We look for the thickness of a film with (110) faces at which ZnS (zinc blende) has a mean nearest-neighbour distance of 2.27 Å, within 0.01 Å. The runs use PET-OMat-S in UPET. We can only run the calculations at 3.8, 7.6, 11.4 and 15.1 Å.

The first run, at 11.4 Å, gives 2.31 Å.

Above target. With only one run the direction is unclear, so we test 15.1 Å, which gives 2.32 Å.

That moved away from the target. The next run is on the other side, at 7.6 Å. It gives 2.30 Å.

The last step went the right way but not far enough. The next run, at 3.8 Å, gives 2.27 Å.

The value is close enough. The search ends after four runs.